We want to find, among 10 crystals that contain oxygen, one with a maximum zone-centre phonon frequency without LO shift of 811.2 cm⁻¹ (within 7.0 cm⁻¹). Each candidate is calculated in turn using PBEsol in the unnamed code.

For each candidate we already have the mean nearest-neighbour distance from earlier calculations:

| candidate | mean nearest-neighbour distance (Å) |
|---|---|
| ThTi2O6 (C2/m) | 1.934 |
| SiPb6O8 (F-43m) | 2.004 |
| LaTaO4 (P-4m2) | 2.156 |
| ZnO (R3m) | 1.969 |
| MgTiO3 (P4mm) | 1.875 |
| ZrTi3O8 (P2) | 1.888 |
| GaInCdO4 (Imma) | 2.057 |
| YAlO3 (I4/mcm) | 1.960 |
| IrRuO4 (Cmmm) | 1.943 |
| Ag3PO4 (R3c) | 1.788 |

To choose the next candidate, it helps that for crystals that contain oxygen a larger mean nearest-neighbour distance has mostly gone with a lower maximum zone-centre phonon frequency without LO shift in earlier results. First up is ZnO, and its maximum zone-centre phonon frequency without LO shift is 537.8 cm⁻¹. That falls short, so the next candidate is Ag3PO4, with a smaller mean nearest-neighbour distance of 1.788 Å. Its result is 985.6 cm⁻¹. A straight line through the last two results puts the target at a mean nearest-neighbour distance of about 1.858 Å. Of the remaining candidates, MgTiO3 is closest, at 1.875 Å, and it gives 809.3 cm⁻¹. This crystal matches the target within tolerance, which ends the search.